Target: a density of 4.739 g/cm³ for MgZn3O4 (I-42m), to within 0.004 g/cm³, by varying the biaxial strain in the (001) plane. Calculations were done with SevenNet-l3i5 in SevenNet. The settings open to us are limited to -1.5, 0, +1.5 and +3 %.

The run at 0 % comes out at 4.778 g/cm³. Stretching a crystal usually lowers its density, as is well established. With the value too high, the search moves to +3 % and obtains 4.727 g/cm³. Since 0 % and +3 % bracket the target, the next run is at +1.5 %, which gives 4.747 g/cm³. No setting meets the tolerance. The target of 4.739 g/cm³ lies between the results for the neighbouring settings +1.5 % and +3 %, but neither is close enough. The closer is +1.5 %, at 4.747 g/cm³. A straight line between the two results reaches the target at about +2.1 %.

The table below summarises each run in turn, in the order carried out.

| strain (%) | density (g/cm³) |
|---|---|
| 0 | 4.778 |
| 3 | 4.727 |
| 1.5 | 4.747 |